### Finding the share of Al replaced by Zn that gives AlGaO3 (R-3) a chosen maximum gap near the Fermi level

Using the unnamed code with PBE, we search for the share of Al replaced by Zn at which AlGaO3 (R-3) reaches a maximum gap near the Fermi level of 3.76 eV, within 0.03 eV. Calculations are available only at the following settings: 0, 7.14, 12.5 and 25 %.

A first run at 7.14 % yields 3.39 eV. The result is too low, but one run says nothing about the direction. A second run at 25 % gives 3.11 eV. Moving in that direction made things worse, so we try 0 % on the opposite side and obtain 3.78 eV. With this, the target of 3.76 eV is met within the tolerance, and the search is complete. Interpolated between the runs, the value would equal 3.76 eV at about 0.37 %.